PbS (rock salt): minimum direct gap as a function of pressure

This entry seeks the pressure at which PbS (rock salt) has a minimum direct gap of 0.60 eV. A deviation of 0.02 eV is accepted. The runs use r2SCAN in GPAW. Runs are available only at the following settings: 0, 1.5, 3 and 6 GPa.

Run one is at 0 GPa. It gives 0.63 eV. The opening run used the extreme setting at one end. Its value lay above the target. The remaining candidates all lie on one side of it. Of these, 3 GPa comes next. It yields 0.45 eV. The target falls between the runs at 0 GPa and 3 GPa. The next run is placed at 1.5 GPa. The result is 0.54 eV. The settings 0 GPa and 1.5 GPa are neighbours among those available. The target of 0.60 eV lies between their results. Neither result is within the tolerance. The closer of the two is 0 GPa, with 0.63 eV. A straight line between the two results reaches the target at about 0.5 GPa.